The question is at which pressure the lattice parameter a of Ti2AlAuO6 (P4/mmm) reaches 3.762 Å, to within 0.006 Å. We answer it by calculation with MACE-MPA-0 in MACE 0.3.16. It is worth stating the constraint explicitly: the only settings available for runs are 0, 3, 6, 9 and 12 GPa.

We begin at 0 GPa and obtain 3.818 Å. The value so far is too high. Since pressure usually shortens the lattice parameters, the next setting should lie on the side this indicates, and so we take 3 GPa, which gives 3.787 Å. A linear estimate from the last two runs puts the target at roughly 5.4 GPa. The nearest setting is 6 GPa, which gives 3.758 Å. That meets the tolerance, and we can stop after three runs.